**A wanted shear modulus within a set of crystals of space group P3m1**

The task is to find, among 11 crystals of space group P3m1, one whose shear modulus is 7.3 GPa to within 0.7 GPa. Each candidate is calculated in turn with SevenNet-0+D3(BJ) in SevenNet. Before starting, it helps to look at what is already known. The formation energy of each candidate has been calculated before and is given below.

```
candidate      formation energy (eV/atom)
AlGa2InSbAs3                      -0.2197
Ga3InTe2Se2                       -0.4084
Hg4TeSe3                          -0.1581
Y3ScAl4In4N12                     -0.9221
CaInAs                            -0.6803
CdHgTeS                           -0.2821
Zn4TeSeS2                         -0.6541
Mg2ZnCdS4                         -1.1208
Ga8Se7S                           -0.5934
Al3SbAs2                          -0.2952
Mg2Cd2TeSe3                       -0.8027
```

Earlier results for crystals of space group P3m1 show that those with a higher formation energy mostly have a lower shear modulus. We use this to guide the choice. For Y3ScAl4In4N12, our first candidate, the calculation gives 73.2 GPa. Too high. We therefore choose Hg4TeSe3, with a higher formation energy of -0.1581 eV/atom, and obtain 3.7 GPa. Drawing a straight line through the two latest results, we expect the target at a formation energy of about -0.1977 eV/atom. We take AlGa2InSbAs3, at -0.2197 eV/atom, and obtain 18.4 GPa. After three runs, the search ends without a match. The results so far, together with the rule that guided the search, place the wanted crystal at a formation energy between -0.2197 eV/atom and -0.1581 eV/atom, but none of the untried candidates falls in that range. The closest result was that of Hg4TeSe3, at 3.7 GPa.